# Finding the biaxial strain in the (0001) plane that gives Cd5SeS4 (R3m) a target mean nearest-neighbour distance

For Cd5SeS4 (R3m), the biaxial strain in the (0001) plane giving a mean nearest-neighbour distance of 2.536 Å within 0.001 Å is sought through Stillinger-Weber calculations in LAMMPS 22 Jul 2025. We considered exclusively the values -1, -0.5, 0, +0.5 and +1 %.

We start at -1 % and obtain 2.526 Å. Because stretching a crystal usually moves its atoms apart, a result that is too low points to 0 % as the next setting. This run gives 2.533 Å.

From a straight line through the two latest results, the target lies near +0.43 %. We use +0.5 %, the closest setting, and obtain 2.534 Å. The linear estimate from the last two runs is about +1.50 %. At +1 %, nearest to it, the result is 2.536 Å. Since this matches the target of 2.536 Å within the tolerance, no further runs are needed.